At what biaxial strain in the (001) plane does La2Ga4FeNi (Amm2) reach a density of 6.77 g/cm³, to within 0.02 g/cm³? Calculations with PET-OMat-S in UPET can settle this. Only the following settings are available for the runs: 0, +1.2, +2.4 and +3.6 %.

At 0 % the result is 6.87 g/cm³. The value so far is too high. Since stretching a crystal usually lowers its density, the next setting to try is +2.4 %, and that gives 6.65 g/cm³. Drawing a straight line through the last two points puts the target near +1.1 %. The closest setting I can use is +1.2 %, and it gives 6.76 g/cm³. That meets the target within the tolerance, and the search ends here.